Finding a target minimum direct gap among crystals that contain antimony

Among 10 crystals that contain antimony, we want one whose minimum direct gap is 0.7 eV, within 0.1 eV. The minimum direct gap is calculated for each candidate in turn, with PBEsol in VASP. Earlier calculations give the following volume per atom for each candidate.

| candidate | structure | volume per atom (Å³) |
|---|---|---|
| Sr2NbSbO6 | Pmm2 | 15.926 |
| KSnSb | P6_3mc | 35.875 |
| Al5SbAs4 | I-4m2 | 24.119 |
| Al2Ga2SbAs2P | Aem2 | 23.540 |
| NaLaMg4Sb4 | P2/m | 28.532 |
| Al2GaInSbAs3 | Amm2 | 25.609 |
| NbSbS4 | I-4 | 27.711 |
| YSbO4 | I4_1/amd | 14.589 |
| AlGa3SbAs2P | Pm | 23.415 |
| Ca2MgSb2H4O10 | P-1 | 11.446 |

For crystals that contain antimony, earlier results point to a trend: as the volume per atom goes up, the minimum direct gap mostly goes down. So a larger volume per atom suggests a smaller minimum direct gap, and we pick accordingly.

1. For the first candidate, KSnSb, the minimum direct gap is 0.4 eV.
2. Below target, so on to NaLaMg4Sb4, where the volume per atom is smaller (28.532 Å³). It gives 0.5 eV.
3. A straight line through the last two results puts the target at a volume per atom of about 13.846 Å³. Of the crystals left, YSbO4 comes nearest, at 14.589 Å³, and it gives 2.4 eV.
4. Linear estimate from the last two results: a volume per atom of about 27.064 Å³. Among the candidates left, NbSbS4 is closest (27.711 Å³) and gives 0.6 eV.

So this is the one, and the search ends here.